Matching a required ionisation energy within a set of films that contain carbon

This record covers a search among 14 films that contain carbon for an ionisation energy of 4.83 eV within 0.10 eV. The ionisation energy of each candidate was calculated individually, using PBE in VASP 6.6.1.

Previously calculated mean nearest-neighbour distances of the candidates are listed below.

| candidate | crystal structure | film | mean nearest-neighbour distance (Å) |
|---|---|---|---|
| ZrHfC2(10-10) | R-3m | 3.8 Å | 2.172 |
| Si2SnC3(100) | Imm2 | 8.1 Å | 1.893 |
| MgSnTeC(11-20) | – | 8 Å, Te at the surface | 2.294 |
| Ca4TeCI2(010) | C2/m | 6.2 Å | 2.647 |
| Si3C(11-20) | R3m | 3.4 Å | 1.915 |
| MgAl2C2(10-11) | P-3m1 | 7.9 Å | 2.084 |
| Al2Ga2C3(11-20) | R-3m | 6.7 Å | 1.974 |
| AlAuC2N4(010) | C2/m | 6.3 Å | 1.410 |
| Tl2CO(11-20) | P3m1 | 7.7 Å | 2.247 |
| SrCO3(110) | Pnma | 8.4 Å | 1.524 |
| LiC(100) | Immm | 5.4 Å | 1.710 |
| Al2CO(11-20) | P-6m2 | 5.2 Å | 1.943 |
| CaC2(001) | Cmcm | 9.5 Å | 1.737 |
| PbCO3(001) | Pnma | 8.6 Å | 1.545 |

The choice was guided by earlier results for films that contain carbon, among which a larger mean nearest-neighbour distance mostly went with a lower ionisation energy. A first calculation for MgAl2C2(10-11) returned 3.60 eV. To bring the value up, a smaller mean nearest-neighbour distance was needed. LiC(100), at 1.710 Å, was calculated and returned 5.94 eV. A straight line through the last two results put the target at a mean nearest-neighbour distance of about 1.887 Å. Of the remaining candidates, Si2SnC3(100) came nearest (1.893 Å) and gave 4.97 eV. The last two results, joined by a straight line, indicated a mean nearest-neighbour distance of roughly 1.919 Å. The next candidate was Si3C(11-20) (1.915 Å), giving 5.01 eV. With Si3C(11-20), the value moved away from the target even though the mean nearest-neighbour distance suggested otherwise. The search continued with this in mind. To bring the value down, a larger mean nearest-neighbour distance was needed. Al2Ga2C3(11-20), at 1.974 Å, was calculated and returned 4.76 eV. This crystal fulfilled the target, 4.83 eV, and the search ended after five runs.